We want to know at what share of La replaced by Y the lattice parameter a of LaAlO3 (cubic perovskite) comes to 3.67 Å, give or take 0.01 Å. To find out, we run PBEsol in Quantum ESPRESSO 7.5. Calculations are limited to this set: 0, 25, 50, 75 and 100 %.

We start at 0 % and get 3.77 Å. The first run, at the outermost setting, gave a value that is too high. With that, the search can only move in one direction. Next comes 25 %, with a result of 3.74 Å. Fitting a straight line to the last two points gives about 83 %. The closest setting we can use is 75 %, with a result of 3.70 Å. The direction was right but the step was too small. Going on to 100 %, we get 3.67 Å. This is within the tolerance of the target, so the search stops here.